My goal was a band gap of 0.503 eV for MoTeS (R3m), within 0.005 eV, by adjusting the biaxial strain in the (0001) plane. I did the calculations in FLEUR at the LDA level. The atomic positions and cells were taken from a prior r2SCAN+D3(BJ) relaxation. Any run I do has to be at one of -2.4, -1.6, -0.8 and 0 %, as no other settings are possible.

My first run, at 0 %, gave 0.445 eV. The value from my first run was too low, and that run had used the last setting available in that direction. That left one side only, so I tried −1.6 % and got 0.505 eV. This meets the target of 0.503 eV within the tolerance, and I ended the search after two runs.